At which pressure does the density of Ag6AsPO8 (P23) come to 7.308 g/cm³, to within 0.040 g/cm³? This question is addressed through PBEsol calculations carried out in Quantum ESPRESSO 7.5. Calculations can be carried out only at the following settings: 0, 4, 8, 12 and 16 GPa.

The initial run was made at 4 GPa and produced 6.881 g/cm³. Because pressure raises the density, a value that is too low indicates which side of the range to pursue. The run at 12 GPa was chosen on that basis and yields 7.307 g/cm³. The result is within the tolerance, so no further runs are required.